This search sought the shear strain between [001] and [110] giving Bi2SeO2 (I4/mmm) a mean nearest-neighbour distance of 2.505 Å, within 0.003 Å. All runs used HSE06 with the unnamed code. Runs were possible only at 0, +1.5, +3 and +4.5 %.

Run 1 was made at +3 % and gave 2.467 Å.
One run below the target left the direction open, so the next was made at +1.5 %. It gave 2.485 Å.
From a straight line through the last two points, the target lay at about -0.2 %. A run at the nearest available setting, 0 %, returned 2.503 Å.
As this lay within the tolerance, the search stopped here, having used three runs.